We look for the pressure that gives CdSnO2 (P4mm) a lattice parameter c of 4.385 Å, within 0.008 Å. Each run is an r2SCAN+D3(BJ) calculation in the unnamed code. Runs were possible at a fixed set of settings only. These were 0, 0.5, 1 and 2 GPa.

The search begins at 0 GPa, with a result of 4.437 Å.

The current value is too high. Here the physics helps, since pressure usually shortens the lattice parameters. The next setting is therefore 0.5 GPa. It gives 4.390 Å. That meets the target of 4.385 Å, so the search is over.